For MgZn4O5 (I-4), the biaxial strain in the (001) plane is sought at which the volume per atom comes to 12.418 Å³, within 0.010 Å³. Each run is a calculation with MACE-MPA-0 in MACE 0.3.16. The set of settings at which calculations were possible is limited to -2, -1, 0, +1 and +2 %.

A first run is made at 0 %, giving 12.362 Å³. The value obtained so far is too low. Since stretching a crystal usually gives it more volume, the next run uses +2 %, which gives 12.471 Å³. A linear estimate from the last two runs places the target near +1.0 %. The closest setting that can be used is +1 %, and there the value is 12.425 Å³. Since this agrees with the target of 12.418 Å³ to within the tolerance, the search concludes after three runs.